**On the dependence of the mean nearest-neighbour distance of BaSe (rock salt) on strain along [111] under uniaxial stress**

For BaSe (rock salt), we seek the strain along [111] under uniaxial stress that brings the mean nearest-neighbour distance to 3.330 Å, allowing a deviation of 0.001 Å. The values come from CP2K 2026.2 calculations with rev-vdW-DF2. Calculations are available at -3, -2, -1 and 0 % and at no other settings.

Starting at 0 % gives a value of 3.335 Å.
It is known that stretching a crystal usually moves its atoms apart. Given a value that is too high, the search turns to −1 %, where the result is 3.330 Å.
With this result inside the tolerance, the search stops here, having taken two runs.